**A search over crystals that contain cadmium for a chosen value of volume per atom**

Our task is to find, among 14 crystals that contain cadmium, a crystal whose volume per atom is 24.821 Å³, within 0.700 Å³. Each candidate is calculated in turn with PBEsol, using VASP. We start from the mean atomic mass of the candidates, known in advance and given in the following table.

```
candidate,mean atomic mass (u)
Cd4TeSeS2 (Cm),90
Cd6Sb3As (R-3m),111
V2Cd2O7 (Fd-3m),40
CdGeSn4Se3S3 (P2/m),83
ZnCdSi2O6 (C2/c),33
Mg4CdO5 (Cm),29
Zn2CdGeO4 (Pm),47
Mg5CdSe4S2 (Cm),51
MgCdB4H16 (Cmm2),9
K6ZnCdH10 (I-42m),23
Mg3CdTe3Se (Pmm2),81
MgCd2Se2S (P2_1),73
CdAgAsS3 (Cc),65
Cd2Ge2N3Cl3 (R3),52
```

Earlier results for crystals that contain cadmium show that those with a higher mean atomic mass mostly have a larger volume per atom. We use this to guide the choice.

The first candidate is K6ZnCdH10, and its volume per atom comes out as 17.514 Å³. Since we are below the target, we choose a crystal with a higher mean atomic mass. Mg5CdSe4S2, at 51 u, gives 25.227 Å³. This value is within the tolerance, so this crystal is the one we wanted.